Calculations with PBE in the unnamed plane-wave code locate the volume per atom that brings the pressure of LaSc (CsCl type) to −1.0 GPa, within 0.3 GPa. Values exist only at 28.923, 29.847, 31.692, 32.615 and 33.846 Å³, with no intermediate settings.

At 33.846 Å³ the result is −3.0 GPa.

It is known that a smaller volume means a higher pressure. As the value obtained so far is too low, 31.692 Å³ is chosen next and yields −1.0 GPa. This meets the target within the tolerance and concludes the search.